Which of the 13 crystals that contain vanadium has a Young's modulus of 99.46 GPa, give or take 10.00 GPa? I checked one candidate at a time with PET-OMat-S calculations in UPET. From calculations done before, the formation energy of each candidate is as follows:

```
candidate           formation energy (eV/atom)
VNiCu (Imm2)                           -0.0695
Ta2VMoSi8 (P4/mmm)                     -0.4129
ZrV2CN2 (Imm2)                         -1.0055
VFeAs2 (P-3m1)                         -0.2535
VCo2SiGe (Cmcm)                        -0.1661
HfVWC3 (P3m1)                          -0.4364
Ta2VMoP4 (Pm)                          -0.7336
HfV2Si (Heusler)                       -0.1221
V3Cu2 (I4/mmm)                          0.0251
Hf4VN5 (R-3m)                          -1.6412
VCoPt2Si4 (Pm)                         -0.4977
TiV2Cr2N5 (C2/m)                       -0.9431
VMnN (I4_1md)                          -0.5744
```

Earlier results for crystals that contain vanadium show that those with a higher formation energy mostly have a lower Young's modulus, so I used that to guide the choice.

The first candidate was VMnN, and its Young's modulus came out as 187.02 GPa.

The value was above the target. Going to a higher formation energy meant VCo2SiGe, at -0.1661 eV/atom, which gave 92.53 GPa.

That matches the target of 99.46 GPa, so the search among the crystals ended here after two runs.